**Control of the volume per atom of Ba3WS6 (Fm-3m) through the pressure**

I searched for the pressure at which the calculated volume per atom of Ba3WS6 (Fm-3m) equals 27.53 Å³ within 0.10 Å³. All runs used PBE in CP2K. Only a fixed set of settings could be run, namely 0, 1.5, 3 and 4.5 GPa.

The first run, at 0 GPa, gave 29.81 Å³. It is known that pressure lowers the volume per atom. Because the current value was too high, this pointed to 1.5 GPa as the next setting, and the run there gave 28.96 Å³.

From a straight line through the previous two runs, I estimated about 4.0 GPa. The nearest setting available was 4.5 GPa, where the value came out as 27.59 Å³. This falls within the tolerance, and the search was complete.